Finding the pressure that gives ZrSnSe2S2 (P-4) the wanted mean nearest-neighbour distance

To find out which pressure brought the mean nearest-neighbour distance of ZrSnSe2S2 (P-4) to 2.460 Å (within 0.001 Å), I did a series of calculations in VASP with rSCAN. The calculations could only be run at 0, 1.5, 3, 4.5 and 6 GPa.

I started at 0 GPa, which gave 2.464 Å. Since pressure usually brings the atoms closer together and the current value was too high, the next run went to 1.5 GPa. That run gave 2.458 Å. In the end there was no suitable setting. The target of 2.460 Å fell between the results of 0 GPa and 1.5 GPa, adjacent settings whose values both lay outside the tolerance. The nearer one was 1.5 GPa, with 2.458 Å, and a linear estimate placed the target near 1.0 GPa.